Adjusting pressure to reach a target density in Ga2CuAuO4 (P-6m2)

The question is: what pressure brings the density of Ga2CuAuO4 (P-6m2) to 8.059 g/cm³, to within 0.020 g/cm³? The calculations use PET-OMat-S in UPET 0.3.1. Runs can be done at 0, 3, 6 and 9 GPa, and at no other setting.

Starting at 6 GPa, the calculation gives 8.367 g/cm³. At this point the result is too high. It is known that pressure raises the density. Applying this, the next setting is 0 GPa, and the run gives 8.047 g/cm³. This is within the tolerance, so the search ends.